### Looking through crystals of space group I4_1/amd for a set value of mean nearest-neighbour distance

This search goes through 10 crystals of space group I4_1/amd one at a time, calculating the mean nearest-neighbour distance with LDA in VASP 6.6.1, until one reaches 3.07 Å within 0.03 Å.

The mean atomic mass of every candidate is already known and is listed below.

\begin{tabular}{lr}
\hline
candidate & mean atomic mass (u) \\
\hline
Ti2N & 36.6 \\
SnO2 & 50.2 \\
LaSi2 & 65.0 \\
BiVO4 & 54.0 \\
MgCuO2 & 30.0 \\
YInN2 & 57.9 \\
LiAgH2 & 29.2 \\
HfSiO4 & 45.1 \\
LiInO2 & 38.4 \\
Sb & 121.8 \\
\hline
\end{tabular}

As a guide: in earlier results for crystals of space group I4_1/amd, a higher mean atomic mass usually came with a larger mean nearest-neighbour distance.

1. A first run on LiInO2 returns a mean nearest-neighbour distance of 2.15 Å.
2. The value falls short, so we pick Sb, with a higher mean atomic mass of 121.8 u. Result: 3.08 Å.

This crystal meets the target of 3.07 Å, so no further candidates need checking.